### Biaxial strain in the (100) plane as a means of setting the maximum atomic spin moment of Fe3Co3Pb2C2 (Pmmm)

We determine the biaxial strain in the (100) plane at which the maximum atomic spin moment of Fe3Co3Pb2C2 (Pmmm) reaches 1.552 μB to within 0.010 μB, using PBEsol calculations in Quantum ESPRESSO. The settings considered here are limited to 0, +0.5, +1 and +1.5 %.

Starting at +1 %, we obtain 1.606 μB.
The value is too high. Since one run alone does not show which way to proceed, a further run is made at +0.5 %, which yields 1.581 μB.
The last two runs, joined by a straight line, indicate a setting of about -0.08 %. The nearest available choice is 0 %, returning 1.529 μB.
Although the results for the adjacent settings 0 % and +0.5 % enclose the target of 1.552 μB, neither is sufficiently close. The search therefore ends without a match, the best result being 1.529 μB for 0 %. Interpolating linearly gives an estimate of roughly +0.22 %.